Finding the share of As replaced by Sb that gives CdSiAs2 (I-42d) a chosen maximum zone-centre vibration frequency

The question is which share of As replaced by Sb brings the maximum zone-centre vibration frequency of CdSiAs2 (I-42d) to 372.0 cm⁻¹, within 2.0 cm⁻¹. Calculations with PBEsol in VASP answer it. The available settings are 25, 50, 75 and 100 %. No others can be run.

First setting: 75 %. Result: 350.6 cm⁻¹.

This undershoots the target. A second setting, 50 %, tests the direction. The result is 355.1 cm⁻¹.

The result moved toward the target but did not reach it. A further step, to 25 %, gives 371.1 cm⁻¹.

This run, at 25 %, hits the target with 371.1 cm⁻¹.